How the share of Al replaced by B is chosen to give AlGaAsN (P3m1) a wanted volume per atom

In this example, the share of Al replaced by B is sought at which the volume per atom of AlGaAsN (P3m1) reaches 14.661 Å³, within 0.200 Å³. The question is answered by calculations with PBEsol in Quantum ESPRESSO. For this question, the settings at which runs can be carried out are 0, 25, 50, 75 and 100 %, and no others.

To begin with, a calculation is made at 75 %. It gives 13.667 Å³.

So far the value is too low. One run is not enough to show which way to go, so the calculation is repeated at 25 %, giving 15.545 Å³.

If a straight line is drawn through the last two results, the target is reached at about 49 %. The run is made at the nearest available setting, 50 %, and gives 14.581 Å³.

The result is close enough to the target, 14.661 Å³, and no further runs are needed. In total, three runs were made.